This search went through 9 crystals of three elements to find one with a mean nearest-neighbour distance of 2.04 Å, within 0.04 Å, with the mean nearest-neighbour distance obtained for each candidate in turn from PBEsol calculations in VASP 6.6.1.

The known mean atomic mass of each candidate is given below.

\begin{tabular}{lrr}
\hline
candidate & structure & mean atomic mass (u) \\
\hline
GeSnC14 & P-4m2 & 22.5 \\
LaMnSi2 & P4/mmm & 62.5 \\
Co2Cu2Ag & C2/m & 70.6 \\
Zr3NbC4 & R-3m & 51.8 \\
GaAs2N3 & Pm & 43.6 \\
Si3Sn6Pb & Cm & 100.4 \\
YSc2N3 & P-3m1 & 36.8 \\
Ti2TaAl3 & Pmmm & 59.6 \\
CuPbBi2 & P4/mmm & 172.2 \\
\hline
\end{tabular}

Earlier results for crystals of three elements showed that those with a higher mean atomic mass mostly had a larger mean nearest-neighbour distance, and this guided the choice of candidates.

First, Si3Sn6Pb was calculated, giving a mean nearest-neighbour distance of 2.59 Å. With the result too high, we chose YSc2N3, whose mean atomic mass of 36.8 u was lower. Its calculation gave 2.29 Å. Since the value was too high, the next candidate had a lower mean atomic mass. This was GeSnC14, with a mean atomic mass of 22.5 u, and it gave 1.67 Å. No crystal was found. The guiding rule, together with the values obtained so far, narrowed the expected mean atomic mass to the range from 22.5 u to 36.8 u, yet no candidate left untried lay within it. The nearest value came from YSc2N3, which gave 2.29 Å.